Searching among crystals that contain aluminium for a given mean nearest-neighbour distance

The task is to find, among 17 crystals that contain aluminium, a crystal with a mean nearest-neighbour distance of 2.5444 Å, to within 0.0300 Å. Each candidate is calculated separately with PET-OMat-S in UPET. The mean atomic mass is already known for every candidate. It is listed below.

```json
[
  {"candidate": "Al2GaP3", "structure": "Imm2", "mean atomic mass (u)": 36.1},
  {"candidate": "LaTiAl2O6", "structure": "R32", "mean atomic mass (u)": 33.7},
  {"candidate": "ScAlGa2N4", "structure": "P3m1", "mean atomic mass (u)": 33.4},
  {"candidate": "Ga3AlN4", "structure": "P-43m", "mean atomic mass (u)": 36.5},
  {"candidate": "SrLiAlIn2P4", "structure": "P-42m", "mean atomic mass (u)": 52.8},
  {"candidate": "La6AlAs", "structure": "P4/mmm", "mean atomic mass (u)": 116.9},
  {"candidate": "ZnAl3Pd12", "structure": "P4/mmm", "mean atomic mass (u)": 89.0},
  {"candidate": "Al2GaInN4", "structure": "P1", "mean atomic mass (u)": 36.8},
  {"candidate": "AlMoN2", "structure": "P-3m1", "mean atomic mass (u)": 37.7},
  {"candidate": "AlFePtRh", "structure": "Pmmm", "mean atomic mass (u)": 95.2},
  {"candidate": "Al6Co3Ni2Ag", "structure": "P-3m1", "mean atomic mass (u)": 47.0},
  {"candidate": "Zr2AlInN4", "structure": "Cmmm", "mean atomic mass (u)": 47.5},
  {"candidate": "VAl", "structure": "P4/mmm", "mean atomic mass (u)": 39.0},
  {"candidate": "Al4InP5", "structure": "R3m", "mean atomic mass (u)": 37.8},
  {"candidate": "Sr2TaAlO6", "structure": "I4/m", "mean atomic mass (u)": 47.9},
  {"candidate": "ScAlAs2", "structure": "P3m1", "mean atomic mass (u)": 55.4},
  {"candidate": "Al4SeS3", "structure": "Pm", "mean atomic mass (u)": 35.4}
]
```

Earlier results for crystals that contain aluminium show that those with a higher mean atomic mass mostly have a larger mean nearest-neighbour distance. We use this to guide the choice.

First in line is LaTiAl2O6. The calculated mean nearest-neighbour distance is 1.9702 Å. That is too low, so next we pick a crystal with a higher mean atomic mass: ScAlAs2, at 55.4 u. It gives 2.5243 Å. The result lies within the tolerance, so we have found the crystal we wanted after two runs.